Adjusting pressure to reach a chosen volume per atom in Al2Cd4AgIr (R3m)

The task was to determine at which pressure Al2Cd4AgIr (R3m) has a volume per atom of 16.4 Å³ to within 0.2 Å³. I answered it with PBE runs in SIESTA. The available settings are limited to 0, 5, 10, 15 and 20 GPa, and I have no runs at any other value.

I started at 0 GPa and obtained 20.5 Å³.
At this point the result is too high. I know that pressure lowers the volume per atom, so the next setting to try is 5 GPa. It gave 19.1 Å³.
The linear estimate from the two latest runs is 14.6 GPa. Taking the nearest setting, 15 GPa, I obtained 16.4 Å³.
The result lies within the tolerance of the target, so no further runs are needed.

The following table gives each run I performed, in the order in which it was done.

```
pressure (GPa)  volume per atom (Å³)
0                               20.5
5                               19.1
15                              16.4
```